The biaxial strain in its plane is sought at which Ge2Bi2Se5 (single layer) has a band gap of 0.515 eV, within 0.007 eV, using calculations with PBEsol in VASP. No settings other than -0.5, 0, +0.5 and +1 % were accessible to the calculations.

The initial run at 0 % yields 0.561 eV.

The value exceeds the target, and the way to go is not yet known. A run at −0.5 % gives 0.608 eV.

A linear estimate from the last two runs puts the target near +0.49 %. The closest setting available is +0.5 %, which gives 0.516 eV.

This falls within the tolerance, which concludes the search.